**Selecting from crystals that contain potassium by minimum direct gap**

Among 11 crystals that contain potassium, we look for a minimum direct gap of 0.929 eV within 0.070 eV, computing each candidate with rSCAN in GPAW 26.7.0. A relaxation with PBEsol precedes these calculations and fixes the structures. We start from the mean atomic mass, which is known for all candidates:

```json
[
  {"candidate": "KSnSb (P6_3mc)", "mean atomic mass (u)": 93.19},
  {"candidate": "CsKPtF6 (F-43m)", "mean atomic mass (u)": 53.45},
  {"candidate": "K5CuSe3 (P-62m)", "mean atomic mass (u)": 55.11},
  {"candidate": "KP2HO6 (R32)", "mean atomic mass (u)": 19.80},
  {"candidate": "KSnAs (P6_3mc)", "mean atomic mass (u)": 77.58},
  {"candidate": "K2CuAsCl6 (Fm-3m)", "mean atomic mass (u)": 42.94},
  {"candidate": "KLiBi2O6 (R3)", "mean atomic mass (u)": 56.00},
  {"candidate": "KScTi2O6 (I-42m)", "mean atomic mass (u)": 27.58},
  {"candidate": "K2CuSbCl6 (Fm-3m)", "mean atomic mass (u)": 47.62},
  {"candidate": "K2PtI6 (P4/mnc)", "mean atomic mass (u)": 114.96},
  {"candidate": "K2InAgCl6 (Fm-3m)", "mean atomic mass (u)": 51.36}
]
```

Among crystals that contain potassium, a higher mean atomic mass has mostly gone together with a smaller minimum direct gap in earlier results, and the search makes use of this. We begin with KLiBi2O6 and find 0.498 eV. This is too low, so we take a crystal with a lower mean atomic mass next: K2CuAsCl6, whose mean atomic mass is 42.94 u. It gives 1.835 eV. A linear estimate from the last two results places the target near a mean atomic mass of 51.79 u. We take K2InAgCl6, the closest remaining candidate at 51.36 u, and obtain 1.384 eV. Drawing a straight line through the last two results, we expect the target at a mean atomic mass of about 59.85 u. The nearest candidate left is K5CuSe3 (55.11 u), which yields 0.921 eV. This crystal is the one the search looks for, and the search ends after four runs.